ZnSiO3 (Ibam): adjusting the share of Zn replaced by Mg to match a given transverse speed of sound

In this exercise we ask at which share of Zn replaced by Mg the transverse speed of sound of ZnSiO3 (Ibam) reaches 3.374 km/s, within 0.030 km/s. We answer it with SevenNet-0 calculations in SevenNet 0.13.0. For this exercise, a calculation can be done at 25, 50, 75 and 100 %, but not in between or beyond these values.

At 75 %, the first calculation gives 3.524 km/s.

Since the result is too high and one point says nothing about the trend, we also try 25 %. This gives 3.153 km/s.

From the last two results, a straight line suggests about 55 %. So we try 50 %, the nearest available setting. The result is 3.373 km/s.

This is within the tolerance, so the search ends here.